Matching a wanted formation energy across crystals that contain indium

Sought among 12 crystals that contain indium: a formation energy of -0.57 eV/atom, within 0.09 eV/atom. Candidates are calculated one at a time with MACE-MPA-0 in MACE 0.3.16.

The candidates with their known mean atomic mass:

```
candidate           mean atomic mass (u)
In3Sn (Pmmn)                      115.79
Hf2In5 (P4/mbm)                   133.01
NaMn2InTe4 (I-42m)                 94.76
In2CuAg (Pmm2)                    100.26
GaIn3Sb4 (Cm)                     112.65
In4SbAsP2 (R3m)                    89.74
Sc3Ga2InN6 (Cm)                    39.43
YSc2InN4 (P2/m)                    43.71
Y3Sc2In3O12 (R3)                   44.65
InFe2Co4Si (R-3m)                  61.29
ZnIn2Se4 (spinel)                  87.27
Ba2In2O5 (Pmm2)                    64.92
```

For crystals that contain indium, earlier results link a higher mean atomic mass mostly to a higher formation energy. The choice of candidates follows this.

For YSc2InN4, the first candidate, formation energy is -1.33 eV/atom. Since the result falls short, the next pick has a higher mean atomic mass: Ba2In2O5 at 64.92 u, yielding -2.13 eV/atom. For Ba2In2O5 the value went the wrong way, so mean atomic mass is not the only factor. Continuing. Since the target is undershot, the next candidate is In3Sn, whose mean atomic mass is higher at 115.79 u, and it returns 0.02 eV/atom. Linear estimate: mean atomic mass of about 101.83 u. Closest remaining candidate In2CuAg (100.26 u) gives 0.10 eV/atom. Contrary to the rule of thumb, In2CuAg moved the result away from the target. Something besides mean atomic mass matters here. The search goes on. To lower the result, ZnIn2Se4, with a lower mean atomic mass of 87.27 u, is calculated next: -0.55 eV/atom. This crystal is the one looked for, and the search ends here.